**The biaxial strain in the (001) plane that gives NbP (I4_1md) a chosen volume per atom**

Here, PET-MAD-S 1.6 calculations in UPET 0.3.1 locate the biaxial strain in the (001) plane that gives NbP (I4_1md) a volume per atom of 15.633 Å³ to within 0.030 Å³. Only the settings -3, -2, -1 and 0 % are available for this search.

The search begins at −3 %, which yields 15.454 Å³. So far the result is too low, and stretching a crystal usually gives it more volume. The next run therefore uses −2 % and yields 15.639 Å³. The value falls within the tolerance of the target, which ends the search.